The question here is simple: which pressure gives BaMoO4 (I4_1/a) a density of 5.95 g/cm³, to within 0.04 g/cm³? We answer it step by step with LDA calculations in GPAW 26.7.0. Each calculation has to use one of the settings listed here: 0, 3, 6 and 12 GPa.

At 0 GPa, the first run comes out at 5.24 g/cm³. At the moment the value is too low. It helps to recall that pressure raises the density. Following this, we choose 6 GPa, and the result is 5.63 g/cm³. If we draw a straight line through the last two results, it meets the target at roughly 10.9 GPa. We therefore run at 12 GPa, the closest available setting, and get 5.96 g/cm³. The result is close enough to the target value of 5.95 g/cm³, so no further runs are needed.